The aim was to find the biaxial strain in the (001) plane at which the band gap of KF (rock salt) reached 5.994 eV, within 0.020 eV. This was done with WC calculations in FLEUR MaX-R8.1. Before these calculations, the structures had been relaxed using PBEsol. The calculations were restricted to the settings -1.5, 0, +1.5 and +3 %, and no other values were accessible.

The search began at 0 %, which gave 6.261 eV. Too high a value had been obtained, and with only one run the direction was unclear. At +1.5 %, the second run gave 6.126 eV.

Drawing a straight line through the last two results placed the target near +3.0 %. The closest setting available was +3 %, and it gave 5.995 eV. That value was close enough to 5.994 eV, and no further runs were made. In total the search took three runs.